Our aim was to locate the biaxial strain in the (0001) plane at which TiSiC2 (P3m1) has a density of 3.462 g/cm³, allowing a deviation of 0.007 g/cm³, and we did this through a series of PBE calculations in VASP. The set of settings we were able to run comprises -2.4, -1.2, 0, +1.2 and +2.4 % and nothing else.

At 0 %, the first calculation returned 3.521 g/cm³. Since stretching a crystal usually lowers its density, and the value found so far was too high, the search shifted to +1.2 %, where the result was 3.486 g/cm³.

Drawing a straight line through the two most recent results puts the target near +2.0 %. We therefore chose +2.4 %, which is as close as the settings allow, and found 3.459 g/cm³. That is close enough to the target of 3.462 g/cm³, and no further runs were needed.

All of the runs described above appear in the next table, listed in the sequence in which they were made.

| strain (%) | density (g/cm³) |
|---|---|
| 0 | 3.521 |
| 1.2 | 3.486 |
| 2.4 | 3.459 |